### Picking a crystal by density of states near the Fermi level from crystals that contain ruthenium

Among 11 crystals that contain ruthenium, I want the one whose density of states near the Fermi level comes to 1.015 states/eV per atom within 0.030 states/eV per atom. The density of states near the Fermi level is calculated with r2SCAN in VASP 6.6.1, candidate by candidate. The geometries come from an earlier relaxation with PBE.

The candidates with their known mean atomic mass:

| candidate | structure | mean atomic mass (u) |
|---|---|---|
| NiIrRu2 | P3m1 | 113.26 |
| Al4Ni2PtRu | R-3m | 65.18 |
| Sr2HfRuO6 | P4/mmm | 55.08 |
| BaRu2PbO6 | Imm2 | 64.27 |
| CoPdRuSi6 | Imm2 | 48.33 |
| TaNbCoRu5 | Pmm2 | 104.77 |
| TiRuBi2O6 | Pmm2 | 66.29 |
| CoPtRuSi6 | Imm2 | 58.18 |
| PtIrRu2Si4 | Pm | 87.72 |
| La2RuBiO6 | R3 | 68.39 |
| Co2RuSi6 | Immm | 43.05 |

Among crystals that contain ruthenium, a higher mean atomic mass has mostly gone with a higher density of states near the Fermi level in earlier results, so I let the mean atomic mass guide my choice.

1. I begin with BaRu2PbO6 and get 0.284 states/eV per atom.
2. Below target, so I go to TaNbCoRu5, with a higher mean atomic mass of 104.77 u, and get 1.025 states/eV per atom.

This crystal meets the target of 1.015 states/eV per atom, and the search is over.